## Effect of pressure on the mean nearest-neighbour distance of WSi2 (I4/mmm)

Calculations with PET-OMat-S in UPET 0.3.1 were run to find the pressure that brings the mean nearest-neighbour distance of WSi2 (I4/mmm) to 2.593 Å, within 0.001 Å. Runs are restricted to 0, 2, 4 and 6 GPa, and no intermediate settings can be computed.

The search begins at 0 GPa, which gives 2.610 Å.

It is known that pressure usually brings the atoms closer together. As the current value is too high, the next setting is 2 GPa, and it gives 2.604 Å.

A straight line through the last two runs reaches the target at about 5.7 GPa. The nearest available setting is 6 GPa, which gives 2.593 Å.

That is close enough to 2.593 Å, so the search stops after three runs.